To find which of 10 crystals of three elements has a band gap of 0.69 eV within 0.03 eV, we run LMBJ calculations in VASP 6.6.1, one candidate at a time. The crystal structures had been relaxed beforehand with r2SCAN. Each candidate's mean atomic mass is known in advance, as the following table shows.

| candidate | mean atomic mass (u) |
|---|---|
| Al3Sb2As (Imm2) | 67 |
| NbRhSi (half-Heusler) | 75 |
| NbRhSn (half-Heusler) | 105 |
| MgHg3O4 (P-4m2) | 86 |
| NbRhGe (half-Heusler) | 89 |
| GaAlSb2 (Pmn2_1) | 85 |
| In3Sb2As (Imm2) | 110 |
| NbRhPb (half-Heusler) | 134 |
| B2TeC (I-42d) | 40 |
| Sn6Te5Se (C2/m) | 119 |

Earlier work on crystals of three elements suggests a helpful rule for them: where the mean atomic mass is higher, the band gap is mostly smaller. This guides the choice.

1. Our first calculation, for GaAlSb2, yields 1.02 eV.
2. That is too high, so we turn to a crystal with a higher mean atomic mass: NbRhSn, whose mean atomic mass is 105 u. It gives 0.68 eV.

That settles it: this is the crystal the search set out to find.